For GeS (single layer), the question is which share of Ge replaced by Sn gives a mean nearest-neighbour distance of 2.4872 Å, within 0.0060 Å. Calculations with MACE-MPA-0, run in MACE 0.3.16, are used to answer it. Calculations are available only at the following settings: 0, 25, 50, 75 and 100 %.

At 0 %, the starting point, the result is 2.4507 Å.

Run one used an extreme setting and fell short of the target. With only one direction left to try, 25 % came next and gave 2.4692 Å.

From the last two runs, a linear estimate places the target at roughly 49 %. The next run is at 50 %, the closest available setting, and yields 2.4850 Å.

That result is close enough to the target of 2.4872 Å, and no further runs are needed.